The aim of this part of the work was to locate the biaxial strain in the (100) plane for which the volume per atom of Se (Pmma) equals 21.65 Å³ within a tolerance of 0.03 Å³. The calculations were carried out with PBEsol in GPAW 26.7.0. Since runs are possible only at -1.2, 0, +1.2 and +2.4 %, the answer is restricted to these values.

The search started from 0 %, which gives a value of 21.83 Å³. It is known that stretching a crystal usually gives it more volume. As the current result was too high, this pointed to −1.2 % as the next setting, and the run there gave 21.66 Å³. This is close enough to the target of 21.65 Å³ to fall within the tolerance, which ended the search.